Finding the pressure at which SrZrAl2O6 (I-42m) reaches a given effective electron mass

For SrZrAl2O6 (I-42m), the pressure was sought at which the effective electron mass equalled 1.330 mₑ to within 0.010 mₑ. The runs used mBJ in VASP. These calculations started from structures that had already been relaxed with PBEsol. The set of settings at which runs could be made was restricted to 0, 2.5, 5 and 10 GPa.

The search began at 2.5 GPa, which gave 1.374 mₑ.

The value was above the target. Since one run gave no direction, a second run followed at 5 GPa, giving 1.354 mₑ.

A straight line through the last two runs reached the target at about 8.0 GPa. The nearest setting available was 10 GPa, which gave 1.299 mₑ.

Between the neighbouring settings 5 GPa and 10 GPa the result crossed the target of 1.330 mₑ, but neither setting gave a value within the tolerance, so no setting was found. The closest was 5 GPa at 1.354 mₑ. On a straight line between the two results, the target was reached at about 7.2 GPa.